**Screening of crystals that contain scandium for Young's modulus**

For 14 crystals that contain scandium, the question is which one reaches a Young's modulus of 171 GPa within 10 GPa. One candidate after another is calculated with PET-OMAD-S, using UPET. Values of the formation energy, taken from earlier calculations, are shown for every candidate in the table.

```json
[
  {"candidate": "ScAuTeS (Pmm2)", "formation energy (eV/atom)": -0.9087},
  {"candidate": "ScGa2In3N6 (P3m1)", "formation energy (eV/atom)": -0.4423},
  {"candidate": "ScBiH6 (Fm-3m)", "formation energy (eV/atom)": 0.2453},
  {"candidate": "Sc3Hf (P-6m2)", "formation energy (eV/atom)": 0.0041},
  {"candidate": "Ba2ScVN4 (P4mm)", "formation energy (eV/atom)": -1.1985},
  {"candidate": "Sc2Al2GaN5 (R3m)", "formation energy (eV/atom)": -1.3232},
  {"candidate": "ScInN2 (P-3m1)", "formation energy (eV/atom)": -0.9548},
  {"candidate": "YScN2 (Pmmn)", "formation energy (eV/atom)": -1.9377},
  {"candidate": "Sc5Al2N7 (C2/m)", "formation energy (eV/atom)": -1.8232},
  {"candidate": "ScAlN2 (P-4m2)", "formation energy (eV/atom)": -1.5133},
  {"candidate": "Y2ScGaN4 (R-3m)", "formation energy (eV/atom)": -1.4392},
  {"candidate": "LaScP (I4/mmm)", "formation energy (eV/atom)": -1.0633},
  {"candidate": "MgScGe (P6_3/mmc)", "formation energy (eV/atom)": -0.4947},
  {"candidate": "Sc7Ti (P-6m2)", "formation energy (eV/atom)": 0.0411}
]
```

Guided by earlier results for crystals that contain scandium, in which a higher formation energy mostly came with a lower Young's modulus, the search picks its candidates accordingly.

The first candidate is ScBiH6, with a calculated Young's modulus of 41 GPa. Too low a result leads to MgScGe, a candidate with a lower formation energy (-0.4947 eV/atom). The calculation gives 108 GPa. From a straight line through the two latest points, a formation energy of about -1.1905 eV/atom is expected to meet the target. Next comes Ba2ScVN4, whose formation energy of -1.1985 eV/atom is the closest available, with a result of 108 GPa. A lower formation energy is needed after this low result, and ScAlN2, at -1.5133 eV/atom, is calculated next, giving 164 GPa. The result matches the target of 171 GPa within the tolerance, so this is the crystal that was looked for.